# Tuning the volume per atom of GaN (zinc blende) by strain along [111] under uniaxial stress

At what strain along [111] under uniaxial stress does the volume per atom of GaN (zinc blende) reach 11.33 Å³, within 0.01 Å³? To be settled by LDA calculations in CP2K. Calculations are limited to the settings 0, +0.75, +1.5 and +2.25 %.

First run at 0 %: 11.22 Å³. As the value is too low and stretching a crystal usually gives it more volume, the search moves to +1.5 %. This gives 11.33 Å³. That meets the target of 11.33 Å³ within tolerance. No further runs needed.